We ask at which pressure the minimum direct gap of Y3CF5 (P-62m) reaches 1.18 eV, within 0.01 eV, and answer this with WC calculations in FLEUR. The crystal structures entering these calculations had been relaxed with r2SCAN in a prior step. It should be kept in mind that the calculations were restricted to 0, 2, 4 and 6 GPa.

The search opens with a run at 0 GPa, which gives 1.28 eV. A value that is too high at the very end of the range leaves only one direction open. The search accordingly moves to 4 GPa, where the result is 1.10 eV. A straight line through the last two runs reaches the target at about 2.2 GPa. The nearest available setting is 2 GPa, which gives 1.19 eV. That result is close enough to the target, so no further runs are needed. In total the search took three runs.

For reference, all of these runs are collected in the following table in the order they were made.

```
pressure (GPa)  minimum direct gap (eV)
0                                  1.28
4                                  1.10
2                                  1.19
```